This page tracks a search through 12 crystals that contain oxygen for a maximum zone-centre phonon frequency without LO shift of 396.9 cm⁻¹ within 20.0 cm⁻¹, with each candidate calculated separately in CP2K 2026.2 at the optB88-vdW level. Earlier calculations already give the volume per atom of each candidate, as listed in the table below.

| candidate | structure | volume per atom (Å³) |
|---|---|---|
| CoPtO2 | R-3m | 10.554 |
| GeO2 | rutile | 9.785 |
| SiGeO4 | Cmmm | 8.881 |
| ZrHfO4 | P-4m2 | 11.181 |
| LiCoO2 | R-3m | 8.159 |
| GeSnO2 | P4mm | 17.387 |
| MoO3 | P2_1/m | 12.604 |
| AlAuO2 | P6_3/mmc | 11.439 |
| Sr2TiO4 | I4/mmm | 13.874 |
| BiBrO | P4/nmm | 21.972 |
| InCuO2 | R-3m | 14.383 |
| Sr2MoO4 | I4/mmm | 14.379 |

For crystals that contain oxygen, earlier results suggest that the volume per atom and the maximum zone-centre phonon frequency without LO shift mostly move in opposite directions, so those with a larger volume per atom tend to have a lower maximum zone-centre phonon frequency without LO shift. This guides the choice.

A first calculation for Sr2MoO4 gives a maximum zone-centre phonon frequency without LO shift of 649.8 cm⁻¹.

That is too high, so a crystal with a larger volume per atom is next: GeSnO2, whose volume per atom is 17.387 Å³. It gives 397.8 cm⁻¹.

With this result the search is complete, as this crystal is the one we set out to find.